Among 9 crystals that contain beryllium, which one has a minimum direct gap of 2.5 eV (within 0.1 eV)? We compute candidates singly with r2SCAN+D3(BJ) in VASP 6.6.1.

For each candidate, the table gives the mean nearest-neighbour distance known from earlier calculations.

```
candidate           mean nearest-neighbour distance (Å)
BeCl2 (fluorite)                                   2.58
BeS (zinc blende)                                  2.10
BeI2 (Ibam)                                        2.42
BeS (wurtzite)                                     2.10
BeS (P-3m1)                                        2.08
BeSe (zinc blende)                                 2.22
BeBr2 (Ibam)                                       2.19
BeSe (wurtzite)                                    2.22
LiBeAs (P4/nmm)                                    2.41
```

Earlier results on crystals that contain beryllium guide the search. In that group, crystals whose mean nearest-neighbour distance is larger mostly have a smaller minimum direct gap.

First we compute BeSe (zinc blende) and find a minimum direct gap of 5.2 eV. We need a larger mean nearest-neighbour distance and take BeCl2, with 2.58 Å. It returns 2.5 eV. That matches the target 2.5 eV within the tolerance, and the search stops at this crystal after two runs.